One candidate at a time, MACE-MPA-0+D3(BJ) calculations in MACE 0.3.16 are used to find which of 12 crystals of space group Imm2 that contain oxygen reaches a density of 4.822 g/cm³, to within 0.080 g/cm³.

Known mean atomic masses of the candidates:

```
candidate     mean atomic mass (u)
HfTi2GeO8                       40
BaSrHf2O6                       68
MgZn2O3                         34
Mg2Zn2SiSnO8                    32
BaSrZr2O6                       50
Mg2SiH2O5                       16
YScAl2O6                        28
Li2Bi2SO3                       64
SiGe2SnO8                       35
SiGeSn2O8                       39
ZnBe6CdO8                       22
BaSc2TiO6                       37
```

The selection was guided by earlier results for crystals of space group Imm2 that contain oxygen, according to which those with a higher mean atomic mass mostly have a higher density.

The first candidate is ZnBe6CdO8. Its density comes out as 4.154 g/cm³.

To raise the value, YScAl2O6 is calculated (mean atomic mass 28 u, higher): 4.777 g/cm³.

This matches the target within the tolerance, and the search ends with this crystal.